At which pressure does the onset of strong absorption of Sc2Ge2O7 (C2/m) come to 4.96 eV, within 0.02 eV? Runs with PBEsol in VASP 6.6.1 were made to find out. No runs were possible between or beyond the listed settings, which were 0, 3, 6, 9 and 12 GPa.

At 9 GPa, the first run gave 5.07 eV. The result exceeded the target, but a single run gave no direction. A second run at 3 GPa gave 4.90 eV. A linear estimate from the last two runs put the target at about 5.1 GPa. The run was made at 6 GPa, the nearest available, and gave 4.99 eV. The search ended without a match. The settings 3 GPa and 6 GPa are neighbours, and their results bracketed 4.96 eV, yet both fell outside the tolerance. The nearest was 6 GPa, at 4.99 eV. Linear interpolation between them placed the target at about 5.0 GPa.

The table below records every run in the order in which it was carried out.

\begin{tabular}{lr}
\hline
pressure (GPa) & onset of absorption above 10 per μm (eV) \\
\hline
9 & 5.07 \\
3 & 4.90 \\
6 & 4.99 \\
\hline
\end{tabular}